Candidates: 8 crystals of space group R3. Wanted: a maximum zone-centre phonon frequency without LO shift of 634.50 cm⁻¹, allowing 10.00 cm⁻¹. Each is calculated in turn with PBE in the unnamed code. Table of mean nearest-neighbour distances for the candidates, taken from earlier calculations:

| candidate | mean nearest-neighbour distance (Å) |
|---|---|
| LuAlGa2O6 | 1.95 |
| Mg5ZnSe6 | 2.55 |
| Zn2GeSnO6 | 1.97 |
| MgCdSn2O6 | 2.09 |
| Mg2ZrSiO6 | 1.89 |
| Mg5ZnS6 | 2.42 |
| TaWMoN3 | 2.20 |
| Mg5ZnO6 | 1.99 |

Past results for crystals of space group R3: where the mean nearest-neighbour distance is larger, the maximum zone-centre phonon frequency without LO shift is mostly lower. Choosing candidates on that basis.

Began with Mg5ZnSe6 and got 290.56 cm⁻¹. Result below target. Next candidate Zn2GeSnO6, whose mean nearest-neighbour distance of 1.97 Å is smaller. It gives 663.49 cm⁻¹. From a linear estimate the target should lie at a mean nearest-neighbour distance of about 2.02 Å. The nearest candidate still untried is Mg5ZnO6, at 1.99 Å, which gives 528.11 cm⁻¹. Search closed without a match. Going by the results so far and the rule used to guide the search, the crystal sought should have a mean nearest-neighbour distance between 1.97 Å and 1.99 Å, but none of the untried candidates falls in that range. Closest result: Zn2GeSnO6, at 663.49 cm⁻¹.